**Finding the strain along [100] under uniaxial stress at which ZrNbRu2Si2 (Pm) reaches a given density**

The density of ZrNbRu2Si2 (Pm) depends on the strain along [100] under uniaxial stress. We seek the setting that gives 7.950 g/cm³, within 0.005 g/cm³, using calculations with PBE in VASP. Runs may be carried out at -2, -1, 0, +1 and +2 %, and at no other settings.

A first calculation at 0 % gives a value of 7.929 g/cm³. As the value found so far is too low and stretching a crystal usually lowers its density, the search continues with -2 %. The result at this setting is 7.974 g/cm³. Drawing a straight line through the two most recent points, we expect the target at roughly -0.9 %. The closest setting we can use is -1 %. It gives 7.952 g/cm³. This agrees with the target within the tolerance, and the search concludes.

The runs described above are collected in the following table, in the order in which they were carried out.

| strain (%) | density (g/cm³) |
|---|---|
| 0 | 7.929 |
| -2 | 7.974 |
| -1 | 7.952 |